Finding a target change in volume per atom within bismuth-doped crystals

Using SevenNet-l3i5 in SevenNet, we calculate the change in volume per atom of 11 bismuth-doped crystals one by one until a value of 2.21 %, within 0.10 %, is found.

Values of the distance to the site's neighbours are already available for all candidates from earlier calculations and are summarized in the following table.

| candidate | crystal structure | defect | mean distance to neighbours (Å) |
|---|---|---|---|
| Zn3CdSeS3 | R3m | Bi-doped, cell of 32 atoms | 2.748 |
| HfNbCN | R3m | Bi-doped, cell of 28 atoms | 2.466 |
| ZrHfO4 | P-4m2 | Bi-doped, cell of 24 atoms | 2.227 |
| Mg2GeSnO6 | R3 | Bi-doped, cell of 40 atoms | 2.267 |
| Si7Ge | Amm2 | Bi-doped, cell of 32 atoms | 2.652 |
| Mg2Cd2Te3Se | C2 | Bi-doped, cell of 32 atoms | 3.026 |
| ScAuSn | half-Heusler | Bi-doped, cell of 24 atoms | 2.884 |
| TaWN2 | Pmm2 | Bi-doped, cell of 24 atoms | 2.490 |
| Ti | P6/mmm | Bi-doped, cell of 36 atoms | 2.954 |
| Hf3N4 | I-43d | Bi-doped, cell of 28 atoms | 2.462 |
| CdPbTe2 | R-3m | Bi-doped, cell of 28 atoms | 3.194 |

Earlier results for bismuth-doped crystals show a tendency for the change in volume per atom to be smaller when the distance to the site's neighbours is larger. This is used to guide the selection.

1. We start with Bi-doped Hf3N4, which gives 3.61 %.
2. Because this is too high, the search moves to Bi-doped ScAuSn, a crystal with a larger distance to the site's neighbours of 2.884 Å. Its result is 0.80 %.
3. A linear estimate from the last two results places the target near a distance to the site's neighbours of 2.672 Å. The closest remaining candidate is Bi-doped Si7Ge (2.652 Å), which yields 2.19 %.

This value agrees with the target of 2.21 % within the tolerance, so this crystal is the one looked for.